Aim: find which of 10 crystals of space group P4/mmm has a formation energy of −1.176 eV/atom, within 0.100 eV/atom. The formation energy is calculated with r2SCAN+rVV10 in the unnamed code, one candidate at a time. The candidates and their mean nearest-neighbour distance, as known from earlier calculations, are as follows.

\begin{tabular}{lr}
\hline
candidate & mean nearest-neighbour distance (Å) \\
\hline
TaVC2 & 2.16 \\
RhW & 2.73 \\
In2Co & 2.65 \\
GaNi5P & 2.29 \\
ZrHfPb2O6 & 2.23 \\
Sr2TiFeO6 & 2.07 \\
SrZrAl2O6 & 1.97 \\
CoW & 2.61 \\
IrW & 2.75 \\
CaSn2PbO6 & 2.18 \\
\hline
\end{tabular}

Guide for the search: in earlier results for crystals of space group P4/mmm, the formation energy is mostly higher where the mean nearest-neighbour distance is larger. Run 1 is for In2Co. It gives 0.042 eV/atom. The last result is too high, so the search moves to a smaller mean nearest-neighbour distance. GaNi5P (2.29 Å) gives −0.456 eV/atom. The result is too high. Next is a crystal with a smaller mean nearest-neighbour distance: TaVC2, with 2.16 Å. It gives −0.630 eV/atom. Above the target. Next candidate: Sr2TiFeO6, with a smaller mean nearest-neighbour distance of 2.07 Å. Result: −2.934 eV/atom. Result: no match found. The target was −1.176 eV/atom. The search rule and the completed runs place the expected mean nearest-neighbour distance between 2.07 Å and 2.16 Å. None of the remaining candidates falls in that interval. Closest value: −0.630 eV/atom, for TaVC2.